Target density of ZrHfN2 (P-6m2) and the corresponding biaxial strain in the (0001) plane

The task is to find the biaxial strain in the (0001) plane at which the density of ZrHfN2 (P-6m2) reaches 10.78 g/cm³, to within 0.03 g/cm³. Calculations with LDA in Quantum ESPRESSO are used to answer it. The settings that can be calculated are -1.6, -0.8, 0, +0.8 and +1.6 %. Values in between cannot be run.

The initial run was made at 0 % and gave 10.89 g/cm³. It is known that stretching a crystal usually lowers its density. As the present value is too high, the next run uses +1.6 %, which returns 10.62 g/cm³. Drawing a straight line through the two most recent results puts the target near +0.65 %. At +0.8 %, the closest available setting, the result is 10.76 g/cm³. That is close enough to the target, and the search stops at this point.